Let me now determine at which pressure the lattice parameter c of HfSnSe2S2 (P3m1) equals 11.90 Å to within 0.04 Å. I calculate it with optB88-vdW, running CP2K. Runs are possible at 0, 1, 2 and 4 GPa, and at no other settings.

At 1 GPa I obtain 11.97 Å. Since the value is too high and pressure usually shortens the lattice parameters, I shift to 2 GPa. The result there is 11.79 Å. I cannot reach 11.90 Å with the settings available. The neighbours 1 GPa and 2 GPa bracket it without either being within the tolerance. My best choice is 1 GPa, with 11.97 Å, and a straight line between the two results suggests about 1.4 GPa.